This section searches for the pressure that gives AlCo (CsCl type) a Young's modulus of 292 GPa, with a tolerance of 3 GPa. All runs use PET-OMAD-S, as implemented in UPET. Calculations are available only at 0, 3, 6, 9 and 12 GPa.

A first calculation at 0 GPa gives 283 GPa. With the extreme setting already giving too low a value, only settings in one direction are left to test. Next is 6 GPa, with a result of 315 GPa.

A linear estimate from the last two runs places the target near 1.7 GPa. The closest setting that can be run is 3 GPa, and it gives 299 GPa. Since 292 GPa falls between the results for the neighbouring settings 0 GPa and 3 GPa, and neither result is within the tolerance, no setting is accepted. The closest is 3 GPa, with 299 GPa. A straight line through both results meets the target at about 1.7 GPa.